### A target effective electron mass among crystals of space group Cm

Using VASP with PBE+D3(BJ), the workflow calculates the effective electron mass of 9 crystals of space group Cm one by one until it finds a value of 0.425 mₑ, within 0.010 mₑ.

The following table gives the minimum direct gap of the candidates, taken from calculations made earlier.

```
candidate	minimum direct gap (eV)
Sn5SeS9	1.1
In4Te2SeS	0.3
LiAlBr2Cl2	3.3
Cd3HgBr3Cl5	2.4
AsPN2F4	3.7
Al4Te2SeS	1.2
GaB3PN3	1.3
PtSn2Se5S	0.8
Ga4Te2SeS	0.5
```

Earlier results for crystals of space group Cm indicate that a larger minimum direct gap mostly goes with a larger effective electron mass, and the workflow uses this to choose among the candidates. Starting the search, LiAlBr2Cl2 is calculated first and gives 0.440 mₑ. Since the result lies above the target, a crystal with a smaller minimum direct gap is taken next: Cd3HgBr3Cl5, at 2.4 eV, which gives 0.428 mₑ. This crystal satisfies the target within the tolerance, which ends the search after two runs.